The phonon-limited hole mobility at 300 K in the strained plane of Zn2TeS (P3m1) as a function of the biaxial strain in the (0001) plane

The question is at which biaxial strain in the (0001) plane the phonon-limited hole mobility at 300 K in the strained plane of Zn2TeS (P3m1) reaches 238.53 cm²/(V s), to within 3.00 cm²/(V s). Calculations with Quantum ESPRESSO at the PBEsol level are used to answer it. Mobilities combine HSE06 bands (VASP) with GGA electron–phonon couplings (Quantum ESPRESSO). Calculations are, however, available only at -3, -2, -1 and 0 %, so the answer must be drawn from these settings alone.

At 0 %, the calculation yields 215.01 cm²/(V s). At the extreme setting tried first, the value came out too low. This leaves only the settings on one side of it, and of these -2 % is the next to be tried, yielding 243.62 cm²/(V s). Since -2 % and 0 % bracket the target, -1 %, lying between them, is tried next and yields 229.69 cm²/(V s). Although the target of 238.53 cm²/(V s) is bracketed by the results for -2 % and -1 %, two neighbouring settings, it is not matched within the tolerance by either. The best available is -2 %, at 243.62 cm²/(V s). A linear estimate places the target at about -1.6 %.